### Searching crystals of space group Pmmm for a target net spin moment per atom

The task is to find, among 8 crystals of space group Pmmm, a crystal with a net spin moment per atom of 0.35 μB, to within 0.06 μB, calculating one candidate at a time with PBE in VASP.

Each candidate's mean nearest-neighbour distance is already known from earlier calculations, and the table below lists them:

```
candidate,mean nearest-neighbour distance (Å)
MnCo3,2.467
Fe2CoPt,2.543
Ni3Pd,2.495
Fe2CoNi,2.509
MnZnGaCoN,2.103
TaV3O8,1.972
Fe2CoPd,2.536
CoNi2Pt,2.499
```

For crystals of space group Pmmm, earlier results show that the mean nearest-neighbour distance and the net spin moment per atom mostly rise together, with a larger mean nearest-neighbour distance going along with a larger net spin moment per atom, and that guides the search.

We start with CoNi2Pt, and its net spin moment per atom comes out as 0.86 μB. The value lies above the target. A crystal with a smaller mean nearest-neighbour distance should help, so MnCo3 (2.467 Å) is next, giving 1.18 μB. That went the wrong way: MnCo3 takes us further from the target, which shows the mean nearest-neighbour distance alone doesn't decide it. We keep going. We're above the target, so we pick MnZnGaCoN, whose mean nearest-neighbour distance of 2.103 Å is smaller. That gives 0.48 μB. Drawing a straight line through the last two points, the target should sit near a mean nearest-neighbour distance of 2.035 Å. The closest remaining candidate is TaV3O8, at 1.972 Å, which gives 0.33 μB. So this is the crystal we were looking for.